The strain along [100] under uniaxial stress is varied until the volume per atom of TaW (Cmmm), calculated with PBEsol in CP2K 2026.2, lies within 0.020 Å³ of 16.592 Å³. Calculations are available only at -3, -1.5, 0, +1.5 and +3 %.

The first run, at 0 %, gives 16.498 Å³.
So far the result is too low, and stretching a crystal usually gives it more volume. The search therefore continues with +3 %, giving 16.672 Å³.
By a straight line through the last two points the target lies at about +1.6 %. The run at +1.5 %, nearest to it, gives 16.578 Å³.
This meets the target of 16.592 Å³ within the tolerance after three runs.